The task is to find, among 8 crystals of two elements, one whose effective electron mass is 0.173 mₑ within 0.010 mₑ. Candidates are calculated one by one with AM05, using Quantum ESPRESSO. The table that follows lists the minimum direct gap of each candidate, taken from earlier calculations.

| candidate | structure | minimum direct gap (eV) |
|---|---|---|
| SrO | rock salt | 3.3 |
| ZnS | wurtzite | 2.2 |
| AlP | wurtzite | 2.3 |
| CaC2 | I4/mmm | 2.2 |
| GaP | wurtzite | 1.3 |
| InP | wurtzite | 0.7 |
| MgTe | rock salt | 2.2 |
| BP | wurtzite | 2.7 |

Previous results for crystals of two elements indicate that a larger minimum direct gap mostly comes with a larger effective electron mass. Candidates are chosen with this in mind.

For SrO, the first candidate, the calculation gives 0.509 mₑ. Above the target as it is, this result calls for a crystal with a smaller minimum direct gap. The choice falls on GaP, with 1.3 eV, which gives 0.178 mₑ. That matches the target of 0.173 mₑ within the tolerance, so this is the crystal that was looked for.